For FeBi2Se4 (single layer), the question is which biaxial strain in its plane gives a mean nearest-neighbour distance of 2.7933 Å, with a tolerance of 0.0030 Å. The runs use MACE-MPA-0 in MACE. Calculations are available only at 0, +1.5, +3 and +6 %.

The calculation at 0 %, the first in the series, gives 2.7809 Å. The value found up to this point is too low. Stretching a crystal usually moves its atoms apart, so the search moves to +3 %, where the result is 2.8092 Å. A linear estimate from the two latest runs gives about +1.3 %. Running at +1.5 %, the closest available setting, yields 2.7950 Å. This meets the target of 2.7933 Å within the tolerance, which ends the search.

Each of the runs described so far appears in the table below, in the order in which it was carried out.

| strain (%) | mean nearest-neighbour distance (Å) |
|---|---|
| 0 | 2.7809 |
| 3 | 2.8092 |
| 1.5 | 2.7950 |